Calculations with PBE, done in VASP, are used to find the strain along [100] under uniaxial stress at which the density of VWC (Pmn2_1) comes to 11.677 g/cm³, within a tolerance of 0.009 g/cm³. For reference, the available settings are -1.6, -0.8, 0, +0.8 and +1.6 %, and no others.

A first run is made at 0 %. The result is 11.608 g/cm³.
So far the result is too low, and stretching a crystal usually lowers its density. The search therefore continues with -1.6 %, and the value becomes 11.693 g/cm³.
The target lies between the results at -1.6 % and 0 %, so the next run is at -0.8 %, between the two. It gives 11.650 g/cm³.
The search ends without a match. The target of 11.677 g/cm³ lies between the results for -1.6 % and -0.8 %, two neighbouring settings, but neither is within the tolerance. The closest is -1.6 %, with 11.693 g/cm³. A straight line between the two results reaches the target at about -1.30 %.